### Search over biaxial strain in the (111) plane for a target band gap in BP (zinc blende)

At which biaxial strain in the (111) plane does the band gap of BP (zinc blende) come to 1.96 eV, within 0.02 eV? Calculations with G0W0@PBE in ABINIT 10.8.3 are used to answer this. The crystal structures had been relaxed with r2SCAN before these calculations. Only the settings -3.6, -2.4, -1.2 and 0 % were available for the runs.

A first run is made at -3.6 % and gives 1.59 eV.

A value below the target came from the very first run, which used an extreme setting. Only the settings on the opposite side are left, and -1.2 % is tried next, giving 1.90 eV.

The last step went the right way but not far enough, so the next run is at 0 %, further on. It gives 1.99 eV.

None of the settings meets the tolerance. The results for -1.2 % and 0 %, which are neighbours, lie on either side of 1.96 eV. Closest is 0 % with 1.99 eV, and linear interpolation between the two places the target near -0.4 %.

For reference, each run described above appears in the following table, in order of execution.

| strain (%) | band gap (eV) |
|---|---|
| -3.6 | 1.59 |
| -1.2 | 1.90 |
| 0 | 1.99 |